The question addressed was which of 10 films that contain potassium would have an ionisation energy of 3.08 eV with a tolerance of 0.10 eV. Calculations with PBE in GPAW 26.7.0 were performed on one candidate at a time. The following table records the band gap of the candidates, taken from calculations made earlier.

```
candidate         crystal structure    film  band gap (eV)
K2Te(111)              antifluorite   9.5 Å           2.06
RbKH2(11-20)                   R-3m   6.2 Å           2.13
K2PdCl6(111)                  Fm-3m  17.2 Å           1.25
KInTe2(101)                  I4/mcm   5.7 Å           1.83
KClO4(001)                     Pnma  11.2 Å           5.51
KNa2AuO2(001)                  Pnnm   5.9 Å           0.94
K2BrCl(11-20)                  R-3m   6.9 Å           3.77
KBrO3(11-20)                    R3m   9.1 Å           4.25
K2Sn2SbAs(11-20)               P3m1   4.3 Å           0.68
KYS2(11-20)                    R-3m   6.1 Å           1.81
```

Earlier work on films that contain potassium had shown a general tendency for a larger band gap to accompany a higher ionisation energy, and the search followed this tendency.

Starting with KClO4(001), the calculation gave 7.34 eV. As the value exceeded the target, the next candidate was K2PdCl6(111), whose band gap was smaller at 1.25 eV. The result was 6.85 eV. The value lay above the target, so the search moved to a smaller band gap. For K2Sn2SbAs(11-20), with 0.68 eV, the calculation gave 3.14 eV. The crystal was therefore the one sought, and the search concluded.